Reaching a set density in Ga3In2As5 (R3m) by adjusting the biaxial strain in the (0001) plane

Which biaxial strain in the (0001) plane brings the density of Ga3In2As5 (R3m) to 5.28 g/cm³, give or take 0.01 g/cm³? The answer comes from PBEsol calculations in VASP. Results are available for 0, +1, +2 and +3 %, and nowhere in between.

The first run, at 0 %, gives 5.43 g/cm³. So far the result is too high, and stretching a crystal usually lowers its density. This points to +1 % as the next setting. It gives 5.35 g/cm³. A linear estimate from the previous two runs gives about +1.9 %. Next comes +2 %, the nearest available setting, with 5.27 g/cm³. This is within the tolerance, so the search ends here.